Target strain normal to the plane of YSc4N5 (C2/m): scan over biaxial strain in the (001) plane

The question was at which biaxial strain in the (001) plane the strain normal to the plane of YSc4N5 (C2/m) would come to -0.541 %, with a tolerance of 0.100 %. Calculations with r2SCAN in VASP were used to answer it. Runs were limited to -2, -1, +1 and +2 %, and the answer was sought among these settings only.

The search began with a run at +2 % and a result of -0.956 %.

The next setting followed from physics: a crystal that is stretched in a plane usually gets thinner across it. As the value was too low, we ran -1 %, which gave 0.532 %.

Drawing a straight line through the last two results gave about +1.2 % for the target. The run at +1 %, the nearest possible setting, gave -0.485 %.

This met the requirement, and no further runs were made.